Candidates are calculated one after another until one has a band gap of 2.1 eV, within 0.2 eV. The pool holds 15 crystals that contain barium. The method is PBEsol+D3(BJ) in GPAW. These calculations start from structures relaxed with PBE.

For each candidate, the mean atomic mass is known in advance:

```
candidate,mean atomic mass (u)
Ba3Mg2HgB3O9F3 (R3),42.6
BaSeS (Cc),82.8
BaAl2PbO6 (R32),49.4
Ba2ZnS3 (P-6),72.7
BaNaGaIn2P4 (P-42m),64.8
Ba3Mg2ZnB3O9F3 (R3),36.2
Ba2MgB6O12 (R-3),26.5
Ba3Zn3P2TeO14 (P321),44.4
BaCuSbF (P4/nmm),85.4
Ba8Pb2AsP (Amm2),134.9
Ba8Bi2AsP (Amm2),135.2
Ba2ZnB6O12 (R-3),28.4
BaO2 (I4/mmm),56.4
Ba3Zn3AsPTeO14 (P3),46.3
Ba3CaMg2B3O9F3 (R3),35.0
```

Among crystals that contain barium, a higher mean atomic mass mostly goes with a smaller band gap. This rule comes from earlier results. It is used to pick the next candidate.

The calculation for Ba2ZnS3 comes first. Its band gap is 1.2 eV. The target is higher. Hence BaO2 is tried, whose mean atomic mass is lower at 56.4 u. Its value is 2.1 eV. The calculation for BaO2 gives 2.1 eV. That meets the target of 2.1 eV. The search took two runs.